# A crystal with the wanted Grüneisen parameter, picked from elemental crystals

Looking for a Grüneisen parameter of 1.59 within 0.06 among 11 elemental crystals, calculating one candidate at a time with PBE in VASP.

Below is the bulk modulus per candidate, as found in earlier calculations.

| candidate | structure | bulk modulus (GPa) |
|---|---|---|
| Zr | hcp | 93.7 |
| Rh | fcc | 258.6 |
| Zr | fcc | 90.3 |
| V | bcc | 182.8 |
| Ta | bcc | 196.5 |
| Mo | bcc | 260.6 |
| Ge | diamond | 59.7 |
| Cu | fcc | 139.5 |
| Li | hcp | 14.0 |
| Pt | fcc | 250.3 |
| Si | diamond | 88.9 |

The choice is guided by earlier results for elemental crystals, where a higher bulk modulus mostly came with a larger Grüneisen parameter. We started with Rh. Its Grüneisen parameter comes out at 2.34. The last result is above the target, so the search moves to a lower bulk modulus. V, with 182.8 GPa, gives 1.59. This one fits 1.59 within the tolerance, so the search ends here after two runs.